Using SevenNet-l3i5 in SevenNet, I searched for the share of Cs replaced by K at which CsRbBr2 (P4/mmm) has a lattice parameter c of 8.245 Å, within 0.020 Å. The available runs are at 0, 33.3, 66.7 and 100 %, and computing at any other setting was not possible.

First try: 66.7 %, which gives 8.390 Å. That is too high, and one run doesn't show which way to go, so the second run is at 0 %. It gives 8.618 Å. Since the result got worse, the next try is on the opposite side, at 100 %, with 8.259 Å. Close enough: the result is within tolerance, and three runs were needed in total.

Here are all the runs described above, in the order I made them:

| share replaced (%) | c (Å) |
|---|---|
| 66.7 | 8.390 |
| 0 | 8.618 |
| 100 | 8.259 |